**Finding a crystal with the required electron affinity among films that contain sulfur**

The electron affinity is to be 3.883 eV, within 0.100 eV, for one of 14 films that contain sulfur. Candidates are calculated singly with r2SCAN, using GPAW 26.7.0.

For reference, earlier calculations provide the band gap of every candidate:

| candidate | crystal structure | film | band gap (eV) |
|---|---|---|---|
| SrS(001) | rock salt | 12.0 Å | 3.00 |
| CuInS2(110) | I-42d | 7.8 Å | 0.95 |
| SnSeS(110) | Imma | 5.3 Å | 1.26 |
| Ga2SeS(100) | Pmn2_1 | 9.3 Å | 1.43 |
| CdS(10-10) | NiAs type | 9.9 Å | 1.07 |
| Pb2SeS(100) | Pmn2_1 | 6.4 Å | 0.88 |
| Pb4TeSeS2(100) | C2/m | 14.1 Å | 1.42 |
| Zn3TeSeS(100) | Imm2 | 8.1 Å | 2.02 |
| MgCdSeS(11-20) | P3m1 | 6.3 Å | 2.88 |
| Cd2SeS(11-20) | R-3m | 3.9 Å | 1.32 |
| KBiS2(11-20) | R-3m | 6.1 Å | 0.97 |
| BaS(11-20) | NiAs type | 6.6 Å | 1.85 |
| CdZnS2(11-20) | P3m1 | 5.9 Å | 2.68 |
| Cd3SeS2(110) | Cmc2_1 | 6.3 Å | 2.32 |

In earlier results for films that contain sulfur, the band gap and electron affinity mostly move in opposite directions, a larger band gap going with a smaller electron affinity. This shapes the choice.

We begin with KBiS2(11-20), which gives 3.348 eV. The result is too low, so a crystal with a smaller band gap comes next: Pb2SeS(100), with a band gap of 0.88 eV. It gives 3.826 eV. This is the crystal we were looking for, so the search ends here.